We have 11 aluminium vacancies and want one with a defect formation energy of 3.0 eV, give or take 0.3 eV. The defect formation energy is calculated with PET-OMat-S, using UPET, for one crystal at a time. The table below lists the outward shift of the neighbours of each candidate, taken from earlier calculations.

| candidate | crystal structure | defect | mean outward shift of neighbours (Å) |
|---|---|---|---|
| Al2Ga3InP6 | P-4m2 | Al vacancy, cell of 23 atoms | -0.053 |
| Al2Ni3Cu3 | P-4m2 | Al vacancy, cell of 31 atoms | -0.037 |
| Al5InN6 | R3 | Al vacancy (site 2 of 3), cell of 23 atoms | 0.243 |
| AlCu3 | P4/mmm | Al vacancy, cell of 31 atoms | -0.033 |
| AlSb | wurtzite | Al vacancy, +1% biaxial strain in the (0001) plane, cell of 35 atoms | -0.177 |
| BaAlBO3F2 | P-62c | Al vacancy, cell of 47 atoms | 0.278 |
| Al6InSb7 | R3m | Al vacancy (site 6 of 6), cell of 41 atoms | -0.200 |
| Al6CoRu3 | P3m1 | Al vacancy (site 2 of 6), cell of 29 atoms | -0.061 |
| Al5GaN6 | R3 | Al vacancy (site 3 of 3), cell of 47 atoms | 0.181 |
| TaAlCu2 | P4/mmm | Al vacancy, cell of 31 atoms | -0.069 |
| Al3GaAs3P | Pm | Al vacancy (next to 4 As), cell of 31 atoms | -0.201 |

Earlier results for aluminium vacancies show that those with a larger outward shift of the neighbours mostly have a higher defect formation energy. We use this to guide the choice. We begin with the Al vacancy in Al2Ga3InP6, which gives 4.7 eV. That is too high, so we turn to a crystal with a smaller outward shift of the neighbours: the Al vacancy in AlSb, with -0.177 Å. It gives 2.6 eV. That is too low, so we turn to a crystal with a larger outward shift of the neighbours: the Al vacancy in TaAlCu2, with -0.069 Å. It gives 1.7 eV. This is a reminder that outward shift of the neighbours is only a guide. The result for the Al vacancy in TaAlCu2 went the wrong way, and the search goes on. Since we are below the target, we move to a larger outward shift of the neighbours. The candidate is the Al vacancy in Al6CoRu3 (-0.061 Å), and it gives 3.1 eV. This result agrees with 3.0 eV within the tolerance, and the search ends with this crystal after four runs.